# Target volume per atom of Pt2Si (I4/mmm) and the corresponding share of Si replaced by Ge

Calculations with PET-OMat-S in UPET were used to find the share of Si replaced by Ge at which Pt2Si (I4/mmm) attains a volume per atom of 16.4 Å³, within 0.1 Å³. No settings other than 0, 25, 50, 75 and 100 % can be used in the calculations.

The calculation at 75 %, the first of the series, gave 16.8 Å³. As the value was too high and the direction of change was not yet known, a second run was made at 25 %. It gave 16.1 Å³.

A straight line through the last two runs reaches the target at about 46 %. The nearest available setting, 50 %, gave 16.4 Å³. The target is thus reached at 50 %, with 16.4 Å³.